For CsLaNb2O7 (P4/mmm), we look for the strain along [100] under uniaxial stress that brings the uniaxial stress to -2.19 GPa, allowing a tolerance of 0.40 GPa. Each run is a calculation with PET-MAD-S 1.6 in UPET. We should keep in mind that runs can only be made at the following settings: -2, -1, +1 and +2 %.

Starting at +1 %, we find 1.95 GPa.

The value so far is too high. Since more stretching needs more tensile stress, the next setting should lie on the side this indicates, and so we take -2 %, which gives -4.20 GPa.

If we draw a straight line through the last two points, it meets the target near -1.0 %. We take -1 %, the closest setting we have, and obtain -2.29 GPa.

With this the target of -2.19 GPa is reached within the tolerance, and the search ends after three runs.